This page tracks a search: what share of O replaced by S brings the density of SrO (rock salt) to 4.22 g/cm³, to within 0.07 g/cm³? The calculations use LDA in SIESTA 5.4.2. We can run the calculations only at 0, 25, 50, 75 and 100 %.

Our first run uses 25 % and returns 4.67 g/cm³. This is too high, and one run does not show which way to go, so we try 75 % next. It gives 4.00 g/cm³. A straight line through the last two runs reaches the target at about 59 %. The nearest available setting is 50 %, which gives 4.26 g/cm³. That is close enough to the target of 4.22 g/cm³, and the search ends.

Here are all of these runs in one table, in the order we ran them.

<table>
<tr><th>share replaced (%)</th><th>density (g/cm³)</th></tr>
<tr><td>25</td><td>4.67</td></tr>
<tr><td>75</td><td>4.00</td></tr>
<tr><td>50</td><td>4.26</td></tr>
</table>